Among 12 indium-doped crystals, which reaches a change in volume per atom of 5.8 % to within 0.1 %? Calculations with VASP 6.6.1 at the PBE level, one crystal at a time, decide it.

Below are the distances to the site's neighbours of the candidates, as found in earlier calculations.

| candidate | crystal structure | defect | mean distance to neighbours (Å) |
|---|---|---|---|
| ScNbSi2O8 | I-4m2 | In-doped, cell of 36 atoms | 1.99 |
| MnPt3 | Cu3Au type | In-doped, cell of 32 atoms | 2.83 |
| Zr2AlN | P6_3/mmc | In-doped, cell of 32 atoms | 3.15 |
| Au | bcc | In-doped, cell of 32 atoms | 2.88 |
| MgZn3O4 | P-4m2 | In-doped, cell of 32 atoms | 2.12 |
| CaCdF4 | R-3m | In-doped, cell of 24 atoms | 2.35 |
| Zn5CdO6 | Pmm2 | In-doped, cell of 24 atoms | 2.12 |
| Cd2HgS3 | P3m1 | In-doped, cell of 24 atoms | 2.54 |
| ZnAu | CsCl type | In-doped, cell of 32 atoms | 2.87 |
| CaBe2Ge2 | P4/nmm | In-doped, cell of 30 atoms | 2.53 |
| HfSnO4 | Pmn2_1 | In-doped, cell of 24 atoms | 2.17 |
| Na6Sn2S7 | C2/c | In-doped, cell of 30 atoms | 2.48 |

For indium-doped crystals, earlier results mostly pair a larger distance to the site's neighbours with a smaller change in volume per atom, and this guides the search.

1. We start with In-doped Na6Sn2S7, which gives -0.7 %.
2. Too low. Next is In-doped ScNbSi2O8, with the smaller distance to the site's neighbours of 1.99 Å, giving 5.8 %.

The target, 5.8 %, is met within tolerance, so the search ends with this crystal after two runs.